## Finding the pressure that gives ZrTa6C7 (R-3m) a chosen lattice parameter a

At what pressure does the lattice parameter a of ZrTa6C7 (R-3m) reach 3.1344 Å, within 0.0020 Å? Calculations with PBEsol in the unnamed plane-wave code answer this. Runs are possible only at 0, 4, 8 and 16 GPa.

A first calculation at 0 GPa gives 3.1596 Å. The value so far is too high. Since pressure usually shortens the lattice parameters, the next setting is 8 GPa. It gives 3.1350 Å. This is within the tolerance. The search ends.